Biaxial strain in the (001) plane as a means of setting the in-plane stress of In4Se3S3 (P2/m)

For In4Se3S3 (P2/m), we seek the biaxial strain in the (001) plane that brings the in-plane stress to 1.4 GPa, allowing a deviation of 0.3 GPa. The values come from SevenNet calculations with SevenNet-0+D3(BJ). Calculations are available at -3, -1.5, +1.5 and +3 % and at no other settings.

At -3 %, the starting point, the result is -3.4 GPa.
With the current result too low, the next step follows from the fact that more stretching needs more tensile stress. That step is -1.5 %, and its value is -1.6 GPa.
A straight line through the last two runs reaches the target at about +1.0 %. The nearest available setting is +1.5 %, which gives 1.5 GPa.
Since this falls within the tolerance, the search is complete.

In the table below, the runs are listed once more, in the order in which they were performed.

| strain (%) | in-plane stress (GPa) |
|---|---|
| -3 | -3.4 |
| -1.5 | -1.6 |
| 1.5 | 1.5 |